**Finding the biaxial strain in the (001) plane at which SiGe2 (I4_1/amd) reaches a target minimum direct gap**

The goal is a minimum direct gap of 0.363 eV for SiGe2 (I4_1/amd), within 0.010 eV, by adjusting the biaxial strain in the (001) plane. The runs below were done with optB86b-vdW in VASP. Only the following settings can be run: 0, +1, +2 and +3 %.

Starting at 0 %, the calculation gives 0.526 eV.

The first run used a setting at one end of the range, and its value came out too high. That leaves only the settings on one side, so the next run uses +2 %. It gives 0.356 eV. That falls within the tolerance around the target, which ends the search.